## Finding the share of In replaced by Al at which InAs (zinc blende) reaches a target band gap

The aim is to find the share of In replaced by Al at which InAs (zinc blende) has a band gap of 0.544 eV, within 0.100 eV. Each run is an HSE03 calculation in VASP. Geometries were taken from a prior relaxation with PBE. The available settings are 0, 25, 50, 75 and 100 %, and runs at any other setting are not possible.

The first run, at 50 %, gives 1.077 eV. Too high. To find the direction, a second run follows at 25 %, giving 0.582 eV. That meets the target of 0.544 eV. Search complete.